## Matching a desired defect formation energy within a set of point defects in crystals that contain nitrogen

To find a crystal among 8 point defects in crystals that contain nitrogen whose defect formation energy is 5.88 eV, within 0.20 eV, we run PET-OMat-S calculations in UPET 0.3.1 for one candidate at a time. For each candidate the outward shift of the neighbours is already known from earlier calculations. These values are collected below.

| candidate | crystal structure | defect | mean outward shift of neighbours (Å) |
|---|---|---|---|
| Hf2Ti2NbN5 | Imm2 | Hf-on-Nb antisite, cell of 50 atoms | −0.036 |
| YSc2InN4 | I-4m2 | Y-on-Sc antisite (site 1 of 2), cell of 32 atoms | 0.069 |
| TaNb3N4 | Pmm2 | Ta vacancy, cell of 31 atoms | 0.087 |
| AlIn5N6 | P3m1 | In vacancy (site 1 of 5), cell of 35 atoms | 0.206 |
| CrN | I4/mmm | N vacancy, cell of 31 atoms | −0.023 |
| AlBN2 | P3m1 | B-on-Al antisite (site 2 of 2), −2% biaxial strain in the (0001) plane, cell of 32 atoms | −0.182 |
| Ga4PN3 | P3m1 | N vacancy (site 2 of 3), cell of 31 atoms | −0.018 |
| YAl6GaIn4N12 | P1 | N vacancy (site 8 of 12), cell of 23 atoms | 0.053 |

In earlier results for point defects in crystals that contain nitrogen, the outward shift of the neighbours and the defect formation energy mostly rise together, those with a larger outward shift of the neighbours having a higher defect formation energy. We follow this trend in choosing.

For the N vacancy in CrN, the first candidate, the result is 0.02 eV.

That falls short, so a crystal with a larger outward shift of the neighbours is next. For the In vacancy in AlIn5N6, with an outward shift of the neighbours of 0.206 Å, we find 5.89 eV.

That settles the search: this crystal is the one that was looked for.